Our goal was an isotopically pure lattice thermal conductivity at 300 K of 57.86 W/(m K), within 1.00 W/(m K), for AlCuO2 (R-3m). The question was which biaxial strain in the (0001) plane gave this, and we found out by calculation with PET-OMat-S in UPET 0.3.1. We could only run calculations at -3, -2, -1 and 0 %, so we limited the search to these settings.

We started at 0 % and got 48.41 W/(m K). We had started at one end of the range, and the result there was already too low. Because no setting lay further out on that side, the search could only continue in the other direction. The next run used -2 % and returned 65.06 W/(m K). The last two runs defined a straight line, which met the target at about -1.1 %. We chose -1 % as the nearest setting, and it gave 57.21 W/(m K). The value lay within the tolerance, and the search was complete after three runs.